Calculations with PBEsol in VASP are used to find out at which biaxial strain in the (001) plane the Fermi velocity of LaH2 (fluorite) equals 5.095 ×10⁵ m/s, to within 0.007 ×10⁵ m/s. Runs are available only at the following settings: 0, +1, +2 and +3 %.

Starting at 0 %, the calculation returns 5.122 ×10⁵ m/s. The first run used the setting at one end of the available range, and its result was too high. Only settings on one side of it remain, so the next run uses +1 %, which gives 5.090 ×10⁵ m/s. This result is within the tolerance, so the search ends here.